The target is a band gap of 0.857 eV, within 0.100 eV. There are 10 crystals that contain cadmium to choose from. Candidates are calculated one by one, using AM05 in SIESTA. Before these calculations, the structures were relaxed. The method for that step was r2SCAN.

For each candidate, the mean atomic mass is known in advance. It is shown below.

<table>
<tr><th>candidate</th><th>structure</th><th>mean atomic mass (u)</th></tr>
<tr><td>Ba2CdGe2O7</td><td>P-42_1m</td><td>53.7</td></tr>
<tr><td>Zr4Ti4CdAg3</td><td>I4mm</td><td>82.7</td></tr>
<tr><td>Sr2MgCd3Bi2Sb2</td><td>Cm</td><td>119.8</td></tr>
<tr><td>Cd4TeS3</td><td>R-3m</td><td>84.2</td></tr>
<tr><td>Cd5SeS4</td><td>R3m</td><td>76.9</td></tr>
<tr><td>ZnAl3GaCdO8</td><td>R3m</td><td>32.6</td></tr>
<tr><td>ZnCd4HgTe3Se3</td><td>Cm</td><td>111.3</td></tr>
<tr><td>CdCu2GeTe4</td><td>I-4</td><td>102.8</td></tr>
<tr><td>CdCu2GeTe4</td><td>Ama2</td><td>102.8</td></tr>
<tr><td>Zn2Cd3Se2S3</td><td>R3m</td><td>72.2</td></tr>
</table>

Among crystals that contain cadmium, a higher mean atomic mass mostly goes with a smaller band gap. Earlier results show this. We use it to pick the next candidate.

First comes CdCu2GeTe4 (Ama2). Its result is 0.000 eV. The value is too low. The next crystal, Cd4TeS3, has a lower mean atomic mass: 84.2 u. It gives 0.000 eV. The value falls short. So the search moves to a lower mean atomic mass. Next is Zn2Cd3Se2S3, with 72.2 u. It yields 0.893 eV. This is the crystal we were looking for.